Among 11 crystals that contain magnesium, the target is an effective hole mass of 1.728 mₑ to within 0.050 mₑ. Calculations use SCAN in VASP and treat one candidate at a time. Earlier calculations give the minimum direct gap of each candidate, listed below.

```
candidate,minimum direct gap (eV)
Mg2BeCd2HgSe6 (Pm),1.46
Mg4SiGeO8 (F-43m),4.73
MgAl2SnO6 (R32),2.21
MgCd2Se3 (Imm2),1.63
Mg2BeCd2HgS6 (Pm),2.03
BaMgC4 (Cmmm),2.62
MgCd2S3 (Imm2),2.20
MgBeC4 (Cmmm),2.90
MgZnO2 (P-4m2),2.46
MgTiAl2O6 (P4/mmm),1.07
LaYMgO4 (I4mm),3.31
```

The search draws on a trend seen earlier for crystals that contain magnesium: a larger minimum direct gap mostly comes with a larger effective hole mass.

Candidate 1, BaMgC4, yields 1.326 mₑ. Too low. Next is LaYMgO4, whose minimum direct gap is larger at 3.31 eV. Result: 1.748 mₑ. This value matches the target of 1.728 mₑ within the tolerance, so the search ends with this crystal.